At which strain along [0001] under uniaxial stress does the density of ErSi2 (P6/mmm) reach 6.949 g/cm³, within 0.007 g/cm³? Runs with PBEsol in VASP 6.6.1 answer this. The choice is limited to -2, -1, 0, +1 and +2 %, since calculations are possible at these settings and at no others.

The search begins at 0 %, with a result of 6.971 g/cm³. It is known that stretching a crystal usually lowers its density. Because the current value is too high, the next run used +1 % and obtained 6.950 g/cm³. Since the result is within the tolerance, the search ends.